Tuning the band gap of BaO2 (I4/mmm) by strain along [001] under uniaxial stress

Calculations with TASK, run in VASP, were set up to find the strain along [001] under uniaxial stress at which the band gap of BaO2 (I4/mmm) reached 3.712 eV, give or take 0.005 eV. The calculations started from structures that had already been relaxed with HSE06. Only a fixed set of settings was available for the simulations: -3, -2, -1 and 0 %.

The first run, at 0 %, gave 3.816 eV.

An extreme setting opened the search and produced a value above the target. The next step therefore went the only way left, to -2 %, where the result was 3.747 eV.

Drawing a straight line through the two latest results suggested about -3.0 %. The nearest setting, -3 %, gave 3.713 eV.

The run at -3 % gave 3.713 eV, close enough to 3.712 eV, and the search ended after three runs.